Runs in VASP with PBEsol are used to find the pressure at which the Fermi velocity of TiCu (P4/nmm) comes to 4.05 ×10⁵ m/s, to within 0.01 ×10⁵ m/s. The available settings are 0, 3, 6 and 12 GPa, and no others.

The search begins at 3 GPa, which gives 3.86 ×10⁵ m/s. Too low. The direction is not yet known, so a second run is made at 0 GPa. It gives 3.79 ×10⁵ m/s. A straight line through the two latest points meets the target at roughly 11.1 GPa. Next is 12 GPa, the nearest available, giving 4.05 ×10⁵ m/s. That meets the target of 4.05 ×10⁵ m/s within the tolerance, so no further runs are needed.